Runs with MACE-MPA-0 in MACE 0.3.16 determine at which biaxial strain in the (001) plane the density of SiO2 (C222_1) equals 2.134 g/cm³, within 0.004 g/cm³. The search is limited to the settings -0.75, 0, +0.75 and +1.5 %.

A first run at 0 % returns 2.104 g/cm³. The current result is too low, and stretching a crystal usually lowers its density. The next run therefore uses -0.75 % and yields 2.135 g/cm³. This lies within the tolerance of the target, so the search ends here. By interpolation, the runs give about -0.726 % as the setting for exactly 2.134 g/cm³.